The strain normal to the plane of Y2Zr3Al3 (Amm2) as a function of biaxial strain in the (010) plane

We search for the biaxial strain in the (010) plane that brings the strain normal to the plane of Y2Zr3Al3 (Amm2) to 2.73 % within 0.20 %, using PBE in VASP. Runs are available at -2, -1, +1 and +2 % and at no other setting.

Our first run uses +1 % and returns -1.28 %. The value so far is too low. Since a crystal that is stretched in a plane usually gets thinner across it, the search moves to -2 %, which gives 2.64 %. This is within the tolerance, so the search ends.